The aim was to find the pressure for which NaSn2BiO6 (P4mm) has a minimum direct gap of 4.792 eV, to a tolerance of 0.020 eV. Calculations were carried out with PBE0@PBE in GPAW. The crystal structures used in these calculations had previously been relaxed with r2SCAN. Runs are available at 0, 1.5, 3 and 4.5 GPa and at no other settings.

We began at 0 GPa, which yielded 4.419 eV.

An extreme setting was used for the first run, and its value fell short of the target. The remaining candidates therefore all lay to one side of it. Moving to 3 GPa gave 4.670 eV.

A linear estimate based on the last two runs places the target near 4.5 GPa. We therefore calculated at 4.5 GPa, the closest available setting, and obtained 4.786 eV.

With this value inside the tolerance, the search was concluded.